Which biaxial strain in the (11-20) plane yields a band gap of 1.555 eV (within 0.005 eV) for CaZnO2 (P3m1)? We answer with LDA calculations in the unnamed code. The set of possible settings consists of -4.5, -3, -1.5 and 0 % and nothing in between.

We start at 0 % and obtain 1.658 eV. We start at the end of the available settings, and the value comes out too high. The remaining settings all lie on one side, so we take -1.5 % next and find 1.626 eV. A straight line through the last two runs reaches the target at about -4.8 %. The nearest available setting, -4.5 %, gives 1.554 eV. This matches the target 1.555 eV within the tolerance, so no further run is needed. The search uses three runs.

The following table collects the runs in the sequence in which they are carried out.

| strain (%) | band gap (eV) |
|---|---|
| 0 | 1.658 |
| -1.5 | 1.626 |
| -4.5 | 1.554 |